The mean nearest-neighbour distance of ZnCdTe2 (R3m) should come to 2.759 Å, within 0.001 Å. I searched for the biaxial strain in the (0001) plane that does this, using MACE-MPA-0 in MACE. We can only run it at 0, +0.75, +1.5 and +2.25 %.

First I tried 0 %. The result was 2.753 Å. We are too low at this point. It is known that stretching a crystal usually moves its atoms apart. That points to +1.5 %, which gives 2.765 Å. A straight line through the last two runs reaches the target at about +0.75 %. The nearest available setting is +0.75 %. It gave 2.759 Å. This lies within the tolerance of the target. The search took three runs.